Goal: which of 13 crystals that contain aluminium has a formation energy of -2.867 eV/atom, within 0.100 eV/atom? Formation energy calculated one candidate at a time, with SevenNet-l3i5 in SevenNet.

Known from earlier runs: the volume per atom of each candidate. See the table.

```
candidate            volume per atom (Å³)
NbAl4Mo (F222)                       15.8
Sc3TiAl2O9 (P4/mmm)                  10.4
ScAl3O6 (Cm)                         10.6
Al4CoRhIr2 (P4/mmm)                  13.2
Sc3Al4GaO12 (R3)                      9.9
Zr2Al3C4 (P6_3/mmc)                  12.2
AlCdAuO4 (R3m)                       12.8
Sr2NbAlO6 (Fm-3m)                    12.2
SrAlGe (P-6m2)                       25.8
CaHfAl2O6 (I-42m)                     9.9
GaAlSb2 (R3m)                        30.0
AlInAs2 (P-4m2)                      26.5
AlNO4 (P3_221)                       10.7
```

For crystals that contain aluminium, a larger volume per atom mostly goes with a higher formation energy. That is from earlier results. We use it to pick the next candidate.

Began with NbAl4Mo, which gives -0.304 eV/atom. The value is too high. With a smaller volume per atom of 9.9 Å³, Sc3Al4GaO12 is next and gives -3.015 eV/atom. Linear estimate for volume per atom: 10.2 Å³. Sc3TiAl2O9 is closest among those left, with 10.4 Å³. Value -2.807 eV/atom. This is the crystal we were looking for. The search ends.